# Finding the pressure that gives B2SbAs (R3m) a chosen isotopically pure lattice thermal conductivity at 300 K

For B2SbAs (R3m), we search for the pressure that gives an isotopically pure lattice thermal conductivity at 300 K of 381 W/(m K) within 2 W/(m K). The calculations use PBEsol in VASP. Calculations are possible at 0, 2, 4 and 8 GPa and at no intermediate or further settings.

A first calculation at 0 GPa gives 366 W/(m K). A first result below the target at the outermost setting leaves only one direction open. The search therefore turns to 2 GPa and finds 381 W/(m K). This lies within the tolerance of the target, so the search ends.